Target: a Fermi velocity of 5.620 ×10⁵ m/s for PtIrW2 (Pmm2), within 0.009 ×10⁵ m/s. The setting varied is strain along [010] under uniaxial stress, and each run uses r2SCAN in GPAW. The choice of setting is confined to 0, +1, +2 and +3 %.

First run: 5.793 ×10⁵ m/s at 0 %. The first run used a setting at one end of the available range, and its value was too high. Only settings on one side therefore remain, and the next is +2 %, which gives 5.692 ×10⁵ m/s. Drawing a straight line through the last two results gives about +3.4 %, so the next run is at +3 %, the nearest setting. It gives 5.616 ×10⁵ m/s. The result is close enough to the target, and no further runs are needed.